Calculations with PBEsol in VASP 6.6.1 were used to find at which biaxial strain in the (0001) plane the mean nearest-neighbour distance of Cs6CuAuO2 (P-6m2) came to 2.9860 Å, within 0.0010 Å. The available settings were limited to -1, -0.5, 0, +0.5 and +1 %, and no runs were made at other values.

At 0 %, the starting point, the result was 2.9977 Å. The value so far was too high. Since stretching a crystal usually moves its atoms apart, the next run used −1 %, which gave 2.9864 Å. The target of 2.9860 Å was thereby met within the tolerance, and the search ended after two runs.